Calculations with r2SCAN in VASP 6.6.1 were used to find the share of Sc replaced by In that brought the mean nearest-neighbour distance of ScN (rock salt) to 2.267 Å, within 0.004 Å. The runs were limited to 0, 25, 50, 75 and 100 %. No other settings were possible.

First run at 50 %: 2.290 Å. Since the value was too high and one run gave no direction, the next run was placed at 75 %. Result: 2.315 Å. From a straight line through the last two points, the target lay at about 27 %. At 25 %, the nearest available setting, the result was 2.277 Å. The change went toward the target but did not reach it. A run further on, at 0 %, gave 2.255 Å. The search ended without a match. The target, 2.267 Å, lay between the results for 0 % and 25 %, two neighbouring settings, yet both missed it by more than the tolerance. 25 % came closest at 2.277 Å. Linear interpolation put the target at roughly 14 %.